The aim is to find the share of B replaced by Al at which the lattice parameter a of BN (zinc blende) reaches 4.2165 Å, to within 0.0400 Å. This is answered with PET-OMAD-S calculations in UPET. The set of permitted settings is limited to 0, 25, 75 and 100 %, and any run must use one of these.

A first calculation at 25 % returns 3.8197 Å.

The value is too low. With only one point there is no indication of direction, so a second run follows at 0 %, giving 3.6046 Å.

The last two points, joined by a straight line, meet the target at around 71 %. Taking the nearest available setting, 75 %, the result is 4.1970 Å.

The result is within tolerance, which concludes the search.

The runs described above are listed in the table below in the order in which they were carried out.

```
share replaced (%)   a (Å)
25                  3.8197
0                   3.6046
75                  4.1970
```